The aim is to find the pressure at which the bulk modulus of Au (fcc) reaches 195.91 GPa, within 2.00 GPa. Calculations with PET-OMAD-S in UPET 0.3.1 answer this. The calculations are available only at the following settings: 0, 1.5, 3, 4.5 and 6 GPa.

The initial setting is 3 GPa. It gives 176.62 GPa. This value is too low. A single run does not show which way to go, so a second run is made at 0 GPa. It gives 160.81 GPa. The last two runs suggest, by a linear estimate, a setting of about 6.7 GPa. The closest available one is 6 GPa. It gives 197.16 GPa. This result lies within the tolerance, so the search ends here.

For reference, the following table gathers the runs in their original order.

| pressure (GPa) | bulk modulus (GPa) |
|---|---|
| 3 | 176.62 |
| 0 | 160.81 |
| 6 | 197.16 |